Among crystals that contain ruthenium, a crystal with the right density

One of 9 crystals that contain ruthenium is wanted with a density of 6.57 g/cm³, within 0.20 g/cm³. Candidates are calculated one at a time with PBEsol, using GPAW 26.7.0.

The mean atomic mass of all candidates is already available and is shown below.

```
candidate     structure  mean atomic mass (u)
Rh3Ru7             P3m1                   102
Ba3CaRu2O9        P-3m1                    53
Ti3Ru5            Im-3m                    81
Ru2Si             P-62m                    77
YRu2Si2          I4/mmm                    69
TaRu2       cubic Laves                   128
LaRu2P2          I4/mmm                    81
TiAgRu2           I-4m2                    89
MnRu2Si         Heusler                    71
```

The choice is guided by a trend seen in earlier results for crystals that contain ruthenium: those with a higher mean atomic mass mostly have a higher density as well.

First in line is TaRu2, with a calculated density of 14.05 g/cm³. The value lies above the target. A lower mean atomic mass is needed, and YRu2Si2, with 69 u, gives 7.08 g/cm³. Being too high, the result points towards a lower mean atomic mass, so Ba3CaRu2O9 is tried next. Its mean atomic mass is 53 u, and it yields 6.53 g/cm³. The result sits close enough to the target to settle the matter, and the search ends with this crystal after three runs.